We are given 16 point defects in crystals that contain zinc and wish to find one whose defect formation energy lies within 0.3 eV of -2.6 eV. The defect formation energy is computed for a single candidate at a time, with PBEsol in Quantum ESPRESSO.

From earlier calculations, the maximum shift of a host atom of each candidate is already known, as listed below.

```
candidate   crystal structure                                             defect  max. shift of a host atom (Å)
Zn2TeS                    R3m                       Te vacancy, cell of 27 atoms                          0.758
ZnCdO2                   P3m1          O vacancy (site 4 of 6), cell of 35 atoms                          0.356
MgZn2CdO4                P3m1  Mg-on-Zn antisite (site 2 of 2), cell of 32 atoms                          0.025
MgZn2O3                    R3          O vacancy (site 1 of 4), cell of 23 atoms                          0.278
MgZnO2                  P-6m2                   F interstitial, cell of 33 atoms                          0.154
MnZn                CsCl type                       Zn vacancy, cell of 31 atoms                          0.093
Zn6TeSe3S2               P3m1   S-on-Se antisite (site 1 of 3), cell of 36 atoms                          0.099
Zn3CdSeS3                P3m1                       Se vacancy, cell of 31 atoms                          0.551
ZnCd2Te3                I-4m2                Zn-on-Cd antisite, cell of 30 atoms                          0.157
ZnAu                NiAs type                       Zn vacancy, cell of 31 atoms                          0.053
Zn7Mo                   Fm-3m                   C interstitial, cell of 33 atoms                          0.192
CdZnS2                    R3m                  Cd interstitial, cell of 29 atoms                          2.841
ZrZnNi4                 F-43m                Zn-on-Ni antisite, cell of 24 atoms                          0.067
Zn11Co2                 I-43m                       Co vacancy, cell of 25 atoms                          0.086
MgZn4CdO6                  Cm  Mg-on-Zn antisite (site 3 of 4), cell of 24 atoms                          0.012
ZnGeN2                   R-3m                       Zn vacancy, cell of 27 atoms                          0.091
```

Earlier results for point defects in crystals that contain zinc show that those with a larger maximum shift of a host atom mostly have a higher defect formation energy. We use this to guide the choice. The search opens with the O vacancy in MgZn2O3, which gives 3.9 eV. Since the value is too high, we choose the Mg-on-Zn antisite in MgZn2CdO4, with a smaller maximum shift of a host atom of 0.025 Å, and obtain -2.5 eV. With this result we have found the crystal sought, and the search ends.